This search looks for the biaxial strain in the (11-20) plane that brings the maximum zone-centre phonon frequency without LO shift of TiAl (WC type) to 344.6 cm⁻¹, with a tolerance of 2.0 cm⁻¹, using r2SCAN calculations run in VASP. Only the settings -1.6, -0.8, 0, +0.8 and +1.6 % were available for the runs.

The initial setting is 0 %, and it gives 353.0 cm⁻¹.

This is too high, and a single run does not show which way to go. A second run at +1.6 % gives 334.2 cm⁻¹.

From a straight line through the latest two values, the target falls at roughly +0.71 %. Running the nearest setting, +0.8 %, gives 343.8 cm⁻¹.

Since this matches the target of 344.6 cm⁻¹ within the tolerance, no further runs are needed.